**Dependence of the density of Sr2RhO4 (I4/mmm) on pressure**

A target density of 6.593 g/cm³, with a tolerance of 0.030 g/cm³, is set for Sr2RhO4 (I4/mmm). The required pressure is located by calculations with PBEsol in VASP 6.6.1. The available settings are limited to 0, 5, 10 and 15 GPa.

A value of 6.038 g/cm³ results from the initial run at 0 GPa. The value obtained so far is too low. Since pressure raises the density, 10 GPa was run next, and 6.424 g/cm³ was obtained. A straight line through the last two runs reaches the target at about 14.4 GPa. The nearest available setting, 15 GPa, gives 6.598 g/cm³. The target of 6.593 g/cm³ is thereby met within the tolerance. No further runs are needed.